I wanted to find, among 10 films that contain zinc, one with a surface energy of 1.2 J/m² give or take 0.1 J/m². Each candidate was calculated in turn with r2SCAN in VASP.

From earlier calculations I already had the mean nearest-neighbour distance of each candidate:

```
candidate,crystal structure,film,mean nearest-neighbour distance (Å)
ZnGeN2(10-10),R-3m,4.3 Å,1.929
CaZn2P2(11-20),P-3m1,8.0 Å,2.473
ZnCdSe2(11-20),R3m,4.1 Å,2.430
Sr4MgZnN4(100),Cmmm,8.1 Å,2.164
Zn2CdO3(100),Cmc2_1,10.1 Å,1.964
Zn2CdSe3(11-20),P3m1,8.2 Å,2.442
MgZn2Se3(11-20),P3m1,4.1 Å,2.388
Zn5SeS4(100),Imm2,5.7 Å,2.288
ZnSiAsP(010),Cc,11.6 Å,2.296
ZnS(11-20),R3m,3.8 Å,2.242
```

For films that contain zinc, earlier results show that those with a larger mean nearest-neighbour distance mostly have a lower surface energy, so I used that to guide the choice.

The first candidate is ZnGeN2(10-10), and its surface energy comes out as 2.0 J/m².

Since the value is too high, the next choice is ZnS(11-20), whose mean nearest-neighbour distance is larger at 2.242 Å. The result is 0.4 J/m².

The value is too low, so Zn2CdO3(100) is tried next for its smaller mean nearest-neighbour distance of 1.964 Å. It gives 1.1 J/m².

This crystal is the one I was searching for.